### Films with (100) faces that contain phosphorus selected by ionisation energy

Calculations with HSE06@PBE in GPAW, carried out for one candidate at a time, are used to find which of 13 films with (100) faces that contain phosphorus has an ionisation energy of 5.922 eV within 0.070 eV. All structures had been relaxed with PBEsol prior to the calculations reported here. Each candidate's band gap has been determined in earlier calculations. The values are as follows.

| candidate | crystal structure | film | band gap (eV) |
|---|---|---|---|
| Ga3AsP2(100) | Imm2 | 3.9 Å | 2.438 |
| TaPO5(100) | – | 10 Å, O at the surface | 4.490 |
| AlGa2P2N(100) | Imm2 | 5.4 Å | 0.959 |
| GaIn4P5(100) | Imm2 | 4.1 Å | 2.378 |
| Ag3PS4(100) | Pmn2_1 | 11.3 Å | 2.925 |
| Ta3P3Se2O13(100) | – | 10 Å, Se at the surface | 2.042 |
| NaLiAsPN4(100) | I-4 | 12.4 Å | 2.255 |
| AlGa2In3P6(100) | C2 | 18.0 Å | 1.859 |
| Ga2InAs2P(100) | I-4m2 | 4.0 Å | 1.873 |
| BaCdPF(100) | P4/nmm | 4.3 Å | 1.527 |
| NaLaCd4P4(100) | P2/m | 7.0 Å | 1.686 |
| In3AsP2(100) | I-4m2 | 8.4 Å | 1.723 |
| Al2InAsP2(100) | Imm2 | 6.0 Å | 1.119 |

Among films with (100) faces that contain phosphorus, a larger band gap has in earlier results mostly gone together with a higher ionisation energy, and the selection follows this relation.

The search begins with AlGa2P2N(100), whose ionisation energy comes out as 5.490 eV. The value lies below the target. The search therefore moves to Al2InAsP2(100), with a larger band gap of 1.119 eV, and obtains 5.838 eV. This is too low, so a crystal with a larger band gap is taken next: NaLaCd4P4(100), whose band gap is 1.686 eV. It gives 4.598 eV. Against the expected trend, NaLaCd4P4(100) gives a result further from the target. The band gap is evidently not the only factor, and the search goes on. Since the result is too low, Ag3PS4(100) is chosen next for its larger band gap (2.925 eV). Its calculation yields 6.359 eV. Following a straight line through the two most recent results leads to a band gap near 2.618 eV. The next candidate is therefore Ga3AsP2(100), at 2.438 eV, giving 5.890 eV. This crystal is therefore the one sought, and the search ends.